For SiSn2Pb (Pmm2), we search for the biaxial strain in the (001) plane that gives an in-plane stress of −0.86 GPa within 0.10 GPa, calculating each setting with LAK in VASP 6.6.1. Keep in mind that calculations are available only at -1.5, -0.75, +0.75 and +1.5 %, so the answer has to be one of these settings.

The calculation at +0.75 % comes out at 0.50 GPa. So far the result is too high. Recall that more stretching needs more tensile stress. Following that, we try −1.5 % next and obtain −1.09 GPa. We now know the target lies between −1.5 % and +0.75 %. Trying −0.75 % in that interval, we find −0.53 GPa. Between −1.5 % and −0.75 % there is no further setting to try, and neither of them is within the tolerance of the target, which lies between their results. The best we can report is −1.5 %, giving −1.09 GPa. If we draw a straight line between the two results, it crosses −0.86 GPa near −1.19 %.

For reference, here are all the runs in the order they were carried out.

| strain (%) | in-plane stress (GPa) |
|---|---|
| 0.75 | 0.50 |
| −1.5 | −1.09 |
| −0.75 | −0.53 |